### Which strain along [100] under uniaxial stress gives ZrTi3Si4 (Pmmm) the mean nearest-neighbour distance we want

I search for the strain along [100] under uniaxial stress that gives ZrTi3Si4 (Pmmm) a mean nearest-neighbour distance of 2.6774 Å, within 0.0010 Å. The runs use SevenNet-l3i5 in SevenNet 0.13.0. I can run the calculations at -1, 0, +1 and +2 % and at no other settings.

Starting at 0 %, I get a value of 2.6596 Å. So far the value comes out too low. I choose +2 % next because stretching a crystal usually moves its atoms apart, and it gives 2.6776 Å. It falls within the tolerance, which ends the search after two runs.